Picking out one of the crystals of space group Pm that contain germanium by its lattice parameter b

The aim is to find, among 12 crystals of space group Pm that contain germanium, a crystal whose lattice parameter b is 3.64 Å to within 0.04 Å. Each candidate is calculated in turn with PBEsol using CP2K.

Below are the candidates together with their mean atomic mass, which is known already.

```
candidate      mean atomic mass (u)
Ge2SnN4                       45.71
Si5GeSn2C4                    41.54
SiGe                          50.36
CoNiPd2Si2Ge2                 66.49
CoPt3Si2Ge2                  105.70
PdPt3Si3Ge                   106.07
Co2Pt2SiGe3                   94.25
HfTa3Si2Ge2                  115.35
Hf2GeSnO8                     56.36
Ge2SiN4                       32.77
Co3PtSi2Ge2                   71.66
SiGe4Sn2Pb                    95.40
```

Among crystals of space group Pm that contain germanium, earlier results indicate that a higher mean atomic mass usually goes with a larger lattice parameter b. That trend is used to guide the search. The first candidate is CoPt3Si2Ge2, and its lattice parameter b comes out at 3.58 Å. The result is too low, so a crystal whose mean atomic mass is higher comes next. That is PdPt3Si3Ge (106.07 u), which gives 3.63 Å. This crystal fits the requirement, so no further candidates need to be checked.